**The share of Y replaced by Sc at which Y2Si3N4O3 (P-42_1m) reaches a target lattice parameter c**

This entry records a search for the share of Y replaced by Sc that brings the lattice parameter c of Y2Si3N4O3 (P-42_1m) to 4.80 Å, with a tolerance of 0.01 Å. Each run uses PBEsol in VASP. The settings open to calculation are limited to 0, 25, 50, 75 and 100 %.

At 0 %, the first calculation gives 4.88 Å. A value above the target from the first run, taken at an end of the range, leaves only one direction open. Next in that direction is 25 %, with a result of 4.84 Å. The last two runs, joined by a straight line, reach the target at approximately 50 %. The next run is therefore at 50 %, which gives 4.80 Å. This meets the target within the tolerance, so the search is complete after three runs.

Below is the full set of runs, listed in the order performed.

```
share replaced (%)	c (Å)
0	4.88
25	4.84
50	4.80
```